At which biaxial strain in the (001) plane does the strain normal to the plane of K2TaNbO6 (Amm2) reach -0.646 %, within 0.100 %? This is determined by calculations with PBEsol in VASP. No settings other than -1.5, -0.75, +0.75 and +1.5 % were considered in the calculations.

The value obtained in the first run, at +1.5 %, is -1.035 %. The next run used -0.75 %, which gave 0.698 %. This setting was chosen on the side indicated by physics, since a crystal that is stretched in a plane usually gets thinner across it and the preceding value was too low. By a linear estimate from the last two runs, the target lies at about +0.99 %. The run is made at the nearest available setting, +0.75 %, and gives -0.592 %. The deviation from the target is within the tolerance. The search was therefore closed.